### Which of the crystals that contain calcium has the wanted volume per atom?

The question here is which of 11 crystals that contain calcium reaches a volume per atom of 14.69 Å³, give or take 0.09 Å³. We calculated the volume per atom one candidate at a time, using MACE-MPA-0 in MACE 0.3.16.

To guide the search, the table shows the known mean atomic mass of each candidate.

```
candidate   structure  mean atomic mass (u)
SrCaZrTiO6       Pmm2                    36
BaCaC2O6         R-3m                    30
SrCaCu2Se4     P4/mmm                    71
BaCaLaAsO6      F-43m                    49
BaCaZr2O6       I-42m                    46
CaCd3C4O12        P-1                    31
Ca4RhIrO8        C2/m                    42
Ca2CrO4        I4/mmm                    28
Ca3AsPO8          R3m                    27
BaCaMn2O6       P-6m2                    38
CaTiSnPbO6      F-43m                    51
```

Earlier results for crystals that contain calcium show that those with a higher mean atomic mass mostly have a larger volume per atom. We used this to guide which candidate to try. For CaCd3C4O12, our first candidate, we get a volume per atom of 12.53 Å³. This is lower than we want, so we went to BaCaMn2O6, whose mean atomic mass of 38 u is higher. We get 13.48 Å³. A straight line through the last two results puts the target at a mean atomic mass of about 47 u. Of the candidates left, BaCaZr2O6 comes nearest (46 u), and it gives 14.47 Å³. A linear estimate based on the last two results gives a mean atomic mass of about 48 u. Of the remaining crystals, BaCaLaAsO6 is closest at 49 u, and its result is 14.76 Å³. So this is the crystal we were looking for.